**Tuning the longitudinal speed of sound of AlAs (zinc blende) through the share of As replaced by P**

This search seeks the share of As replaced by P for which the longitudinal speed of sound of AlAs (zinc blende) equals 7.27 km/s within 0.10 km/s. All runs are PBE calculations in VASP. Only the settings 0, 25, 50, 75 and 100 % are available for calculation.

At 50 %, the first run yields 6.65 km/s. The result is below the target. A second run at 75 % is needed to find the direction. It gives 7.23 km/s. The deviation from 7.27 km/s is within the tolerance. In total, the search took two runs.